**Finding the share of Sn replaced by Pb that gives Si3Ge8Sn3 (Cm) a target formation energy**

For Si3Ge8Sn3 (Cm), we seek the share of Sn replaced by Pb at which the formation energy equals 0.166 eV/atom within 0.005 eV/atom, using PBE calculations in SIESTA 5.4.2. For reference, the available settings are 0, 33.3, 66.7 and 100 %, and no others.

We begin at 33.3 %, which gives 0.107 eV/atom. The value is below the target, and a single run cannot tell the direction, so we try 100 % next. The result is 0.178 eV/atom.

Since the runs at 33.3 % and 100 % bracket the target, we try 66.7 %, which lies between them. The result is 0.151 eV/atom. Neither 66.7 % nor 100 % gives a result within the tolerance, although the target of 0.166 eV/atom lies between them and they are neighbours. The closer of the two is 100 %, at 0.178 eV/atom. Linear interpolation puts the target at about 85 %.